Which strain along [1-100] under uniaxial stress gives TiSiC2 (P6_3mc) the wanted minimum optical phonon frequency

Finding the strain along [1-100] under uniaxial stress at which the minimum optical phonon frequency of TiSiC2 (P6_3mc) is 95.43 cm⁻¹, within 1.00 cm⁻¹, took several PBE calculations in Quantum ESPRESSO, which I describe below. I should add that I can only run the calculations at -4.5, -3, -1.5 and 0 % and at nothing in between.

At −3 %, the first calculation came out at 88.06 cm⁻¹. It was too low, and without a second point I had no idea which way to go, so I ran −1.5 % as well, giving 94.78 cm⁻¹. Since this lies within the tolerance, the search was complete after two runs.